This section describes a search for the biaxial strain in the (111) plane that brings the in-plane stress of SrO (rock salt) to 0.96 GPa, with a tolerance of 0.20 GPa. All runs use PBEsol+D3(BJ) in Quantum ESPRESSO. The available settings are limited to -1, -0.5, +0.5 and +1 %, and no runs are possible at other values.

The first run is made at +1 % and gives 1.87 GPa.

The next setting is +0.5 %, since the value so far is too high and more stretching needs more tensile stress. The run with +0.5 % returns 0.96 GPa.

The search therefore ends, the target of 0.96 GPa having been reached within the tolerance after two runs.